Question: which of 11 films with (001) faces that contain oxygen has a band gap of 2.58 eV, within 0.10 eV? The band gap is calculated with r2SCAN in VASP, one candidate at a time. Values of the mean nearest-neighbour distance from earlier calculations are given for each candidate in the table below.

| candidate | crystal structure | film | mean nearest-neighbour distance (Å) |
|---|---|---|---|
| NbInO4(001) | P2/c | 10.3 Å | 1.93 |
| CdO(001) | rock salt | 9.4 Å | 2.36 |
| ZnWO4(001) | P2/c | 12.3 Å | 1.86 |
| CsClO4(001) | F-43m | 16.2 Å | 1.76 |
| BaO2(001) | I4/mmm | 6.8 Å | 1.88 |
| Ba2MoO4(001) | I4/mmm | 6.7 Å | 2.25 |
| LiTiO2(001) | I4_1/amd | 6.3 Å | 2.00 |
| CaTiO3(001) | Pnma | 8.0 Å | 1.97 |
| Ba2PdO3(001) | Immm | 13.2 Å | 2.26 |
| BaCuO2(001) | Cmcm | 4.0 Å | 2.02 |
| PbO2(001) | rutile | 3.4 Å | 2.08 |

In earlier results for films with (001) faces that contain oxygen, mean nearest-neighbour distance and band gap mostly move in opposite directions, with a larger mean nearest-neighbour distance corresponding to a smaller band gap. Candidates are chosen accordingly.

BaO2(001) is taken first. Result: 3.00 eV. This is too high, so a crystal with a larger mean nearest-neighbour distance is next: NbInO4(001), with a mean nearest-neighbour distance of 1.93 Å. It gives 3.14 eV. With NbInO4(001), the result moved away from the target instead of toward it. The mean nearest-neighbour distance alone does not decide, and the search is continued. Since the result exceeds the target, the search turns to CaTiO3(001), whose mean nearest-neighbour distance is larger, at 1.97 Å. Its result is 2.64 eV. This crystal satisfies the tolerance for the target value 2.58 eV, which ends the search after three runs.